**Search over biaxial strain in the (111) plane for the target band gap of ZnO (zinc blende)**

This entry tracks a search for the biaxial strain in the (111) plane that brings the band gap of ZnO (zinc blende) to 1.44 eV, within 0.01 eV, using G0W0@PBE calculations in ABINIT 10.8.3. Structures were relaxed with PBEsol first, and the properties were then calculated on those fixed structures with a different method. Bear in mind that we can only look at -1.5, 0, +1.5 and +3 %, since those are the settings for which runs can be done here.

The first run, at 0 %, gives 1.68 eV.

That is too high, and one run alone does not show which way to move, so a second run was made at +1.5 %. It gives 1.57 eV.

A straight-line estimate through the last two runs lands at about +3.3 %. Since +3 % is the nearest available setting, that was run next, giving 1.43 eV.

That is close enough to the target of 1.44 eV, and the search ends.